At which pressure does the minimum optical phonon frequency of ZnS (wurtzite) come to 58.8 cm⁻¹, within 2.0 cm⁻¹? This is determined with PET-OMAD-S in UPET 0.3.1. Calculations are available only at 0, 2.5, 5 and 10 GPa.

At 0 GPa, the first run yields 71.4 cm⁻¹.

With the first run at an end of the range and its value too high, the remaining candidates all lie on one side. 5 GPa comes next and yields 62.9 cm⁻¹.

The step was in the right direction but too short. Going further, to 10 GPa, gives 55.3 cm⁻¹.

The search ends without a match: 5 GPa and 10 GPa are adjacent settings whose results bracket 58.8 cm⁻¹, but both lie outside the tolerance. 10 GPa comes closest, at 55.3 cm⁻¹, and a straight line between the two results meets the target near 7.7 GPa.